# Worked solution: matching the lattice parameter a of Zn (hcp) by choice of share of Zn replaced by Ag

Problem: at which share of Zn replaced by Ag does the lattice parameter a of Zn (hcp) reach 2.822 Å, within 0.010 Å? I answer this with PET-OMAD-S calculations in UPET. The settings available to me are 0, 12.5, 62.5, 75 and 100 %, and nothing in between.

At 100 % I obtain 2.854 Å.

Starting from the extreme setting gave a value that is too high, so I move inward to 75 %. The result is 2.823 Å. This is within the tolerance, so the search ends here after two runs.